I looked for the pressure at which Al3As2P (Imm2) has a minimum direct gap of 1.545 eV, allowing 0.007 eV either way, and used PBE in VASP for every run. The available settings are 0, 1.5, 3 and 6 GPa. No runs are possible between or beyond these values.

I started at 0 GPa, which gave 1.613 eV. Starting from the extreme setting gave a result above the target, so there was only one direction left to go. I moved to 1.5 GPa, and the result was 1.577 eV. Drawing a straight line through the last two results, I expected the target near 2.8 GPa. The closest setting I could use was 3 GPa, which gave 1.543 eV. Since this lies within the tolerance, no further runs were needed. The search took three runs in total.